## The biaxial strain in the (0001) plane that gives Li2TaNbO6 (R3) a chosen band gap

For Li2TaNbO6 (R3), the band gap depends on biaxial strain in the (0001) plane. The aim is a value of 5.462 eV, within 0.006 eV. The calculations are done with HSE06@PBE in GPAW 26.7.0. Before these calculations, the structures were relaxed. The method for that step was PBEsol. The settings at which a calculation may be performed are restricted to -2, -1, 0, +1 and +2 %.

At -1 %, the first run yields 5.492 eV. The value is too high. With one run, the direction is open. A second run at 0 % yields 5.463 eV. The target is 5.462 eV, and this is within the tolerance. We stop here.